## Finding the shear strain between [010] and [001] that gives NiCuPd4Sn2 (Pmmm) a target mean nearest-neighbour distance

Calculations with PBEsol in VASP 6.6.1 are used to find out at which shear strain between [010] and [001] the mean nearest-neighbour distance of NiCuPd4Sn2 (Pmmm) equals 2.677 Å, to within 0.001 Å. Runs are available only at the following settings: 0, +1.5, +3 and +4.5 %.

Starting at 0 %, the calculation returns 2.685 Å. Because the first run was made at an extreme setting and came out too high, every remaining choice lies on one side of it. The workflow therefore moves to +3 %, and this run returns 2.677 Å. This result is within the tolerance, so the search ends here.